### The density of states near the Fermi level of crystals of space group P4/mmm that contain palladium: looking for a match

Calculations with r2SCAN in VASP are used to identify which of 11 crystals of space group P4/mmm that contain palladium reaches a density of states near the Fermi level of 1.069 states/eV per atom, within 0.020 states/eV per atom. The candidates are treated one at a time.

The table below lists the candidates together with their volume per atom, as obtained in earlier calculations.

```json
[
  {"candidate": "Ti3Pd5", "volume per atom (Å³)": 15.405},
  {"candidate": "Al4Ni3Pd", "volume per atom (Å³)": 12.354},
  {"candidate": "Pd4SiGe", "volume per atom (Å³)": 15.932},
  {"candidate": "CoNi6Pd", "volume per atom (Å³)": 11.195},
  {"candidate": "FePd3", "volume per atom (Å³)": 14.375},
  {"candidate": "CoPd", "volume per atom (Å³)": 13.154},
  {"candidate": "PdPtW6", "volume per atom (Å³)": 15.420},
  {"candidate": "Mn2Pd5Pt", "volume per atom (Å³)": 14.907},
  {"candidate": "MnCoPd6", "volume per atom (Å³)": 14.567},
  {"candidate": "TlPd5As", "volume per atom (Å³)": 16.567},
  {"candidate": "In6Pd", "volume per atom (Å³)": 24.552}
]
```

Among crystals of space group P4/mmm that contain palladium, previous calculations indicate that a larger volume per atom usually goes with a lower density of states near the Fermi level. This trend informs which candidate to examine next.

The first calculation, for PdPtW6, yields 0.720 states/eV per atom. Too low, then. Moving to a smaller volume per atom leads to CoNi6Pd (11.195 Å³), for which the calculation returns 1.068 states/eV per atom. This is the crystal the search was meant to find, and it took two runs to reach it.